# Which of the crystals that contain nitrogen has the wanted density?

We look for a crystal with a density of 1.7 g/cm³, within 0.2 g/cm³. There are 16 crystals that contain nitrogen to choose from. Each candidate is calculated on its own, with PBE in VASP 6.6.1.

Below is the mean atomic mass of each candidate. These values are already known.

```
candidate	mean atomic mass (u)
Be2GeN2 (P-4m2)	24
Si4BN3 (P1)	21
Al2InN3 (P1)	35
CaSi3N2 (P6/mmm)	25
Zn2SnN3 (P6/mmm)	49
Ca3Zr3N2 (P4/mmm)	53
Y3AlN4 (P4/mmm)	44
MgTiN (P-6m2)	29
Al6N (Im-3m)	25
P3N (P3)	27
GdN (CsCl type)	86
Ge3AsN (Pm-3m)	61
B2N (Pn-3m)	12
Ge3BiN (Pm-3m)	88
Al2BiN (P-4m2)	69
Ga3AlN4 (Cm)	37
```

For crystals that contain nitrogen, earlier results show that a higher mean atomic mass mostly goes with a higher density. We use this to pick the next candidate. We start with Zn2SnN3. Its density comes out as 3.6 g/cm³. The result is too high. Next comes a crystal with a lower mean atomic mass. We take P3N (27 u) and get 1.6 g/cm³. So this crystal is the one we wanted. We stop.